**Finding a crystal with the right band gap among crystals that contain gallium**

Our question: among 10 crystals that contain gallium, which one has a band gap of 0.4 eV, to within 0.1 eV? Each candidate is calculated separately with PBE+D3(BJ) in SIESTA.

The table below lists the mean nearest-neighbour distance of each candidate, taken from earlier calculations.

```
candidate           mean nearest-neighbour distance (Å)
GaCuCl4 (C2/m)                                   2.4187
GaIn3As4 (P-43m)                                 2.5650
Ga7SbAs2P4 (Cm)                                  2.4043
GaAlP2 (P-4m2)                                   2.3688
LiGaF4 (R-3m)                                    1.9993
GaAlP2 (P3m1)                                    2.3682
AlGa3As2P2 (Cm)                                  2.3960
AlGaIn2Se6 (P-6m2)                               2.5886
GaInAs2 (P-4m2)                                  2.5345
GaInAsP (Pmm2)                                   2.4695
```

Earlier results tell us something helpful about crystals that contain gallium: those with a larger mean nearest-neighbour distance mostly have a smaller band gap. We let this guide the search.

We start with LiGaF4. The calculation gives 4.3 eV. The result is above the target. Following the rule of thumb, we move to a larger mean nearest-neighbour distance and choose GaInAsP (2.4695 Å), which gives 0.3 eV. We are now close enough to the target of 0.4 eV, and this crystal is the one we wanted.